A crystal with a chosen maximum atomic spin moment among crystals of space group R-3m

There are 13 crystals of space group R-3m to choose from. We want one with a maximum atomic spin moment of 5.143 μB, give or take 0.200 μB. We calculate one candidate at a time with LDA in VASP. Earlier calculations give the volume per atom for each candidate. They are listed in the table below.

| candidate | volume per atom (Å³) |
|---|---|
| VOF | 9.128 |
| NiCu | 10.419 |
| NaSmS2 | 22.042 |
| Mn2Co4GeSb | 11.783 |
| Cr2CO | 8.446 |
| Mn2Co4SnSb | 12.542 |
| TaVS2 | 13.970 |
| NbCrN2 | 9.194 |
| MnZnTeSe | 18.974 |
| DyY | 28.548 |
| Mn2Co4SiSb | 11.487 |
| MnW3 | 14.399 |
| NaGdS2 | 21.682 |

The choice was guided by earlier results for crystals of space group R-3m. In that group, those with a larger volume per atom mostly have a larger maximum atomic spin moment. We start with Mn2Co4GeSb. The result is 3.049 μB. Since the result is too low, we look for a larger volume per atom. MnZnTeSe has 18.974 Å³. Its result is 3.768 μB. This is too low. So we pick a crystal with a larger volume per atom: NaSmS2, with 22.042 Å³. It gives 5.157 μB. That matches the target of 5.143 μB within the tolerance. The search ends with this crystal.